We search 14 crystals of three elements for a minimum direct gap of 1.359 eV, within 0.200 eV. The calculations use AM05 in VASP 6.6.1. One candidate is done at a time. The crystal structures were relaxed beforehand with a different method, PBEsol. The mean atomic mass is known for all of them. It is listed below.

| candidate | structure | mean atomic mass (u) |
|---|---|---|
| Sr2IN | R-3m | 79 |
| CaClF | P4/nmm | 32 |
| SnSO4 | Pnma | 36 |
| CdPb2Te3 | C2 | 152 |
| K3GaF6 | Fm-3m | 30 |
| Ru2SiGe | P2_1 | 76 |
| MgTiO3 | I4/mcm | 24 |
| Cd3Te2Se | I-4m2 | 112 |
| Y3InN4 | I4/mmm | 55 |
| Ge3Te2S | Cm | 84 |
| BaLi4P2 | I4_1/amd | 32 |
| Si5GeN8 | Cc | 23 |
| ScGaN2 | R-3m | 36 |
| TiSiC2 | P6_3mc | 25 |

In crystals of three elements, the minimum direct gap is mostly smaller where the mean atomic mass is higher. Earlier results show this, and we use it to choose.

1. The search begins with Cd3Te2Se, whose minimum direct gap is 0.593 eV.
2. The last result is too low. So a crystal with a lower mean atomic mass is next: Ge3Te2S, with 84 u. It gives 0.434 eV.
3. For Ge3Te2S the value went the wrong way. The rule of thumb failed here. The mean atomic mass is not the only factor. The search continues. Since the result is too low, the next candidate has a lower mean atomic mass. This is Ru2SiGe, with 76 u. Its result: 0.275 eV.
4. With Ru2SiGe the result got worse, not better. So the mean atomic mass is not the whole story. The search continues. Since the result is too low, the next candidate has a lower mean atomic mass. This is Y3InN4, with 55 u. Its result: 0.818 eV.
5. Too low. Next comes a crystal with a lower mean atomic mass, ScGaN2 (36 u). Result: 1.206 eV.

This is the crystal that was sought.